The question is which of 10 films that contain caesium has an ionisation energy of 7.61 eV, to within 0.07 eV. The ionisation energy is calculated for one candidate at a time with LDA in GPAW.

The mean nearest-neighbour distance of each candidate is known from earlier calculations:

```
candidate       crystal structure                     film  mean nearest-neighbour distance (Å)
Cs2TeCl6(111)               Fm-3m                   11.6 Å                                 2.74
CsPbBr3(100)               I4/mcm                   15.9 Å                                 2.99
CsICl2(11-20)                R-3m                    9.0 Å                                 2.76
Cs2GeCl6(111)               Fm-3m                   17.1 Å                                 2.56
CsLiGeCl6(111)                  –  11 Å, Li at the surface                                 2.43
CsCuGeCl6(111)                  –  11 Å, Cu at the surface                                 2.31
Cs2SnCl6(111)               Fm-3m                    5.8 Å                                 2.66
CsAgGeCl6(111)                  –  11 Å, Ag at the surface                                 2.43
CsCl(110)               CsCl type                   14.0 Å                                 3.41
Cs2ZrF6(10-10)              P-3m1                   16.1 Å                                 2.20
```

As a guide: in earlier results for films that contain caesium, a larger mean nearest-neighbour distance usually came with a lower ionisation energy. First up is CsCuGeCl6(111), which gives 6.94 eV. The value falls short, so we pick Cs2ZrF6(10-10), with a smaller mean nearest-neighbour distance of 2.20 Å. Result: 7.62 eV. This crystal is the one sought, and the search ends.